The search covered 12 crystals that contain silicon, and the aim was an effective hole mass of 1.47 mₑ, within 0.08 mₑ. The effective hole mass was obtained for each candidate in turn with LDA in GPAW. Before these calculations, the structures had been relaxed with a different method, r2SCAN.

The band gap of each candidate was known from earlier calculations and is listed in the following table.

| candidate | structure | band gap (eV) |
|---|---|---|
| TiSi2GeO8 | P-1 | 1.6 |
| Si4SnC5 | P3m1 | 0.7 |
| Hf3Si6Ge3N16 | P1 | 2.9 |
| TiSi2O6 | C2 | 4.3 |
| MgSiAs2 | I-42d | 1.2 |
| VCoSi | half-Heusler | 0.5 |
| Si3SnO8 | P3m1 | 3.2 |
| SiGe3O8 | P2/m | 2.1 |
| ZrSi5C6 | P3m1 | 0.9 |
| MgCdSi2P4 | I-4 | 1.4 |
| ZnSiAs2 | I-42d | 1.0 |
| Si5GeN8 | Cc | 4.3 |

Previous results had indicated that, among crystals that contain silicon, a larger band gap usually meant a larger effective hole mass, and candidates were chosen with this in view. For ZrSi5C6, the first candidate, the effective hole mass was 0.89 mₑ. This was too low, so a crystal with a larger band gap was taken next: TiSi2GeO8, whose band gap was 1.6 eV. It gave 1.48 mₑ. This crystal matched the target, and the search was complete after two runs.